The question for this part of the work was which of 12 crystals that contain platinum reaches a longitudinal speed of sound of 4.297 km/s, within 0.060 km/s. We answered it with SevenNet-l3i5 calculations in SevenNet, one candidate after another. The mean nearest-neighbour distance of each candidate is known from earlier calculations and is listed in the table below.

| candidate | structure | mean nearest-neighbour distance (Å) |
|---|---|---|
| ThPtSn | half-Heusler | 2.954 |
| TiPt3 | Cu3Au type | 2.794 |
| CoNi2Pt3 | C2/m | 2.606 |
| LaNiPt4 | Cmmm | 2.711 |
| CoPd2PtSi4 | Pm | 2.371 |
| Ni2Pt3Ir5 | Cm | 2.648 |
| Fe2Co3Pt3 | P4mm | 2.511 |
| Ni2Pt7Ir | Cm | 2.669 |
| Co3Ni3Pt2 | P4mm | 2.546 |
| MgPtSb | half-Heusler | 2.753 |
| Mn2CoPt | P4/mmm | 2.567 |
| Y4NiPt3Sb4 | P-43m | 2.807 |

Earlier results for crystals that contain platinum show that those with a larger mean nearest-neighbour distance mostly have a lower longitudinal speed of sound, and this was used to guide the choice of candidates.

1. We began with MgPtSb and obtained a longitudinal speed of sound of 3.783 km/s.
2. Since the value lay below the target, the next candidate was CoNi2Pt3, which has a smaller mean nearest-neighbour distance of 2.606 Å, and its calculation returned 4.535 km/s.
3. Drawing a straight line through the two most recent results points to a mean nearest-neighbour distance of roughly 2.653 Å. Among the candidates left, Ni2Pt3Ir5 lies closest, at 2.648 Å, and its calculation returned 4.288 km/s.

The target of 4.297 km/s is therefore met by Ni2Pt3Ir5, with a value of 4.288 km/s, and three runs were needed to find it.